At which pressure does the lattice parameter c of KGdIr2S6 (P4/mmm) reach 9.596 Å, to within 0.001 Å? We answer this with PBE calculations in the unnamed plane-wave code. Only the settings 0, 1, 2 and 4 GPa are available for runs.

The first run, at 0 GPa, gives 9.603 Å. The value so far is too high. Since pressure usually shortens the lattice parameters, the next run uses 2 GPa, which gives 9.591 Å. A straight line through the last two runs reaches the target at about 1.2 GPa. The nearest available setting is 1 GPa, which gives 9.596 Å. This meets the target of 9.596 Å within the tolerance, so no further runs are needed. In total the search took three runs.